**The biaxial strain in its plane that brings Sn2TeSe (single layer) to the wanted mean nearest-neighbour distance**

The task is to find the biaxial strain in its plane at which Sn2TeSe (single layer) has a mean nearest-neighbour distance of 2.8653 Å, within 0.0020 Å. I use PBEsol calculations in VASP 6.6.1 for it. The available runs cover -2.4, -1.2, 0, +1.2 and +2.4 %, with nothing in between.

My first run is at 0 %. It gives 2.8434 Å. Too low so far, and one point does not show which way to move. A second run at +2.4 % gives 2.8311 Å. That step takes me further from the target. I go the other way to −1.2 % and get 2.8516 Å. The linear estimate from the last two runs puts the target at about −3.6 %. At −2.4 %, the closest setting I can use, the value is 2.8641 Å. It falls within the tolerance, which ends the search after four runs.